This search finds the biaxial strain in the (100) plane that gives CsRbFe4As4 (Cmmm) a density of 5.87 g/cm³, within 0.02 g/cm³. Each run is a PET-OMat-S calculation in UPET. No setting other than -3.6, -2.4, -1.2 and 0 % can be run.

The first run, at -3.6 %, gives 5.97 g/cm³. So far the result is too high. Because stretching a crystal usually lowers its density, the search moves to -2.4 %. The result there is 5.86 g/cm³.

The result lies close enough to 5.87 g/cm³, within the tolerance, and the search is complete. An interpolation between runs puts the setting for exactly 5.87 g/cm³ near -2.51 %.